The aim is to find, among 16 crystals that contain phosphorus, one with a formation energy of -0.972 eV/atom, within 0.080 eV/atom. We calculate the formation energy for one candidate at a time with PBE+U in VASP.

The candidates and their known values of mean atomic mass are listed below.

```
candidate   structure  mean atomic mass (u)
RbCrPO4        Pna2_1                  33.2
Gd2NiP2      P6_3/mmc                  87.0
MnZn2P2O9        I4cm                  28.0
VMn3P4O16          Pm                  24.8
Gd2Fe12P7         P-6                  57.2
GdNi4P2      P4_2/mnm                  64.9
Eu6Pd6P17       I-43m                  71.6
Sr2MnP2O9      P2_1/m                  31.2
Sr2VPO6        I4/mmm                  35.3
NiAgPO4          Pnma                  37.4
Gd3Pd7P4         C2/m                  95.8
TlNiPO4          C2/c                  51.1
MnFeP2O8       Pmc2_1                  25.1
Na2CrP2O8        Pba2                  22.1
Cr3NiP4O16         Pm                  24.8
GdPd3P         P4/nmm                 101.5
```

Earlier results for crystals that contain phosphorus show that those with a higher mean atomic mass mostly have a higher formation energy. This helps decide which candidate to try next.

1. First up is RbCrPO4. Its formation energy comes out at -2.517 eV/atom.
2. The result is below the target, so the next candidate should have a higher mean atomic mass. Gd2NiP2, with 87.0 u, comes out at -1.331 eV/atom.
3. Since that is too low, we pick GdPd3P, whose mean atomic mass is higher at 101.5 u. Its result is -0.881 eV/atom.
4. A linear estimate from the last two results points to a mean atomic mass of about 98.6 u. The closest remaining candidate is Gd3Pd7P4, at 95.8 u, and it gives -0.977 eV/atom.

That fits, so the search stops with this crystal.